Searching crystals of four elements for a target band gap

Which of 11 crystals of four elements has a band gap of 1.611 eV, within 0.090 eV? We calculate the band gap with r2SCAN+D3(BJ) in GPAW, one candidate after another. We use crystal structures that were relaxed beforehand with PBE.

For all candidates, the mean atomic mass is known in advance, as the following table shows.

```
candidate,structure,mean atomic mass (u)
AlGaInAs3,Cm,73
AlInSbAs,Pmm2,85
Al4AsPS3,P-6m2,34
AlGaSbAs,Pmm2,73
NaSr2LiH6,Fm-3m,21
Ga6BiSbAs4,Pmn2_1,87
Al2Ga2P3N,Cm,38
KNaTe2H2,Pm,53
Zn2CdTeS2,Imm2,72
AlInAsP,Pmn2_1,62
MgZn2TeS2,Imm2,58
```

Among crystals of four elements, a higher mean atomic mass mostly goes with a smaller band gap, according to earlier results. The search uses this to pick the next candidate.

We calculate AlGaInAs3 first and obtain 0.733 eV. This is too low, so we turn to a crystal with a lower mean atomic mass: MgZn2TeS2, with 58 u, which gives 1.562 eV. This crystal meets the target of 1.611 eV, and the search stops.